**Determination of the strain along a shortest lattice vector under uniaxial stress at which TiIN (single layer) attains a specified film height**

At what strain along a shortest lattice vector under uniaxial stress does the film height of TiIN (single layer) reach 5.904 Å, within 0.004 Å? Calculations with MACE-MPA-0 in MACE are used to answer this. Results can be obtained at 0, +1, +2 and +4 % and at no other setting.

The first calculation, at 0 %, yields 5.948 Å. At the extreme setting used first, the value was too high. This leaves only the settings on one side to be tried. The run at +2 % gives 5.903 Å. That result lies within the tolerance, and the search is complete.